The search looks among 10 crystals that contain lanthanum for one with a formation energy of −1.9843 eV/atom, within 0.0900 eV/atom. Candidates are calculated one by one with PBEsol in VASP 6.6.1.

The mean atomic mass is already known for each candidate:

```
candidate            mean atomic mass (u)
LaNi2As2 (P4/nmm)                      81
La2TiMnS6 (Fm-3m)                      57
La2TiInO6 (P4/mmm)                     54
La6AlSb (P4/mmm)                      123
BaLa2Cu2O6 (I4/mmm)                    58
La2TaAsO8 (Cm)                         55
La4Hf3TiO14 (R-3m)                     62
La6Ag2SiGeS14 (P3)                     67
LaAl3Au (I4mm)                         83
LaIr3Ge2 (P6/mmm)                     143
```

For crystals that contain lanthanum, earlier results link the mean atomic mass to the formation energy: where the mean atomic mass is higher, the formation energy is mostly higher. The choice of candidates follows this.

The first candidate is La4Hf3TiO14, with a formation energy of −3.6233 eV/atom.

Too low, so the search moves to a higher mean atomic mass. La6AlSb, with 123 u, gives −0.4256 eV/atom.

Linear estimation places the target at a mean atomic mass near 93 u. Among the candidates left, LaAl3Au lies nearest, at 83 u, and its result is −0.6734 eV/atom.

With the value too high, the next candidate is La6Ag2SiGeS14, with a lower mean atomic mass (67 u). It yields −1.6195 eV/atom.

Over four runs, no crystal with the wanted mean atomic mass was found. The rule guiding the search, together with the results, puts this value between 62 u and 67 u. None of the untried candidates lies in that interval. La6Ag2SiGeS14 came closest, at −1.6195 eV/atom.